The task is to find the pressure at which the lattice parameter c of CdSn3O4 (Pmm2) reaches 4.48 Å, within 0.01 Å. We answer it with r2SCAN+D3(BJ) calculations in VASP. Calculations are available only at 0, 1.5, 3, 4.5 and 6 GPa, so the answer has to be chosen from among these settings.

We begin at 4.5 GPa and obtain 4.42 Å. The result up to now is too low. It is known that pressure usually shortens the lattice parameters, so the setting should be changed in that sense, and we therefore try 1.5 GPa, obtaining 4.55 Å. Drawing a straight line through the last two results, we expect the target near 3.1 GPa. We therefore run at 3 GPa, the closest available setting, and obtain 4.48 Å. This meets the target of 4.48 Å within the tolerance, which ends the search.